**Finding the biaxial strain in the (0001) plane at which GeBi2Te4 (R3m) reaches a wanted volume per atom**

Problem: at which biaxial strain in the (0001) plane does the volume per atom of GeBi2Te4 (R3m) reach 35.7 Å³, within 0.1 Å³? I answer this with optB88-vdW calculations in CP2K 2026.2. For the calculations, I am limited to -3, -1.5, 0, +1.5 and +3 %.

A first run at +1.5 % yields 35.2 Å³. With the value too low, I use the fact that stretching a crystal usually gives it more volume and pick +3 % next. This gives 35.7 Å³. The run at +3 % gives 35.7 Å³, which lies within the tolerance. So the answer is +3 %, found in two runs.